Crystals that contain aluminium screened for a target mean nearest-neighbour distance

Among 11 crystals that contain aluminium, the task is to find one with a mean nearest-neighbour distance of 2.00 Å, within 0.04 Å. The mean nearest-neighbour distance is calculated with r2SCAN in the unnamed code, one candidate at a time. The table below lists the mean atomic mass of each candidate, which is already known.

```
candidate,structure,mean atomic mass (u)
TiAl,P4/mmm,37.42
AlGa2Sb3,I-4m2,88.62
Al4Ag3,I4/mmm,61.65
AlGaO3,Cc,28.94
Mn4Al4Co3NiSi4,P-43m,42.22
Zr2Ti2Al3Ga,P2/m,53.61
Al2Ga4Sb3As3,P3m1,76.91
AlInBi2,R-3m,139.94
Al5InP6,Cm,36.30
Al4SbAsP2,R3m,45.82
Y6AlGaN8,C2/m,46.39
```

The selection is guided by a trend seen in earlier results for crystals that contain aluminium: a higher mean atomic mass mostly comes with a larger mean nearest-neighbour distance. First, Mn4Al4Co3NiSi4 is calculated, giving 2.40 Å. That is too high. A candidate with a lower mean atomic mass is needed, so Al5InP6 (36.30 u) comes next and gives 2.38 Å. This is too high, so the next candidate has a lower mean atomic mass: AlGaO3, whose mean atomic mass is 28.94 u. It gives 1.74 Å. After three runs, the search ends without a match. The results so far, together with the rule that guided the search, place the wanted crystal at a mean atomic mass between 28.94 u and 36.30 u. None of the remaining candidates falls in that range. The closest result was that of AlGaO3, at 1.74 Å.